At what biaxial strain in the (001) plane does the minimum direct gap of LaClO (P4/nmm) come to 4.264 eV, within 0.020 eV? This is settled by calculations with AM05 in SIESTA. Calculations are available only at -3, -1.5, 0, +1.5 and +3 %.

Starting at −3 %, the result is 3.922 eV. The value from the first run, made at an extreme setting, lies below the target. With the search thus confined to one side, −1.5 % follows and gives 4.045 eV. Drawn through the last two runs, a straight line meets the target at about +1.2 %. The next run is at +1.5 %, the nearest setting, and gives 4.270 eV. The search thus ends after three runs, the target of 4.264 eV being met within the tolerance.